## Which of the crystals that contain oxygen has the wanted effective electron mass

Calculations with BLYP in VASP are used to search 9 crystals that contain oxygen. The target is an effective electron mass of 3.0 mₑ, with a tolerance of 0.1 mₑ. One candidate is calculated at a time.

The table below gives the minimum direct gap of each candidate, taken from earlier calculations.

\begin{tabular}{lrr}
\hline
candidate & structure & minimum direct gap (eV) \\
\hline
HfGeO4 & Cmmm & 1.36 \\
Si3SnO8 & Immm & 3.03 \\
ScAlO3 & Cc & 4.14 \\
ScAl3O6 & R3 & 5.13 \\
Al3BiO6 & R3 & 2.92 \\
SnPbO3 & cubic perovskite & 1.58 \\
BaSrZr2O6 & P4/mmm & 3.54 \\
YAlO3 & Cc & 3.76 \\
Al3InO6 & R3 & 3.52 \\
\hline
\end{tabular}

Earlier results suggest a rule that holds for crystals that contain oxygen. Where the minimum direct gap is larger, the effective electron mass is mostly larger as well. We follow this rule in choosing candidates.

1. A first calculation, for BaSrZr2O6, gives an effective electron mass of 0.5 mₑ.
2. This is too low. The next candidate should have a larger minimum direct gap. We take ScAl3O6, with a minimum direct gap of 5.13 eV. It gives 3.0 mₑ.

With this result the target is met. The search ends here.